For ZrMoCN (P3m1), the strain along [0001] under uniaxial stress is varied until the transverse strain comes to -1.1 % within 0.1 %, with each run calculated by LDA in CP2K. The available settings are -3, -1.5, +1.5 and +3 %, and runs at settings in between are not possible.

The search begins at +1.5 %, which gives -0.6 %.

At present the value is too high. Physics tells us that a crystal that is stretched in one direction usually shrinks across it, so +3 % comes next. Its result is -1.1 %. Here the result falls within the tolerance around the target -1.1 %, and the search ends.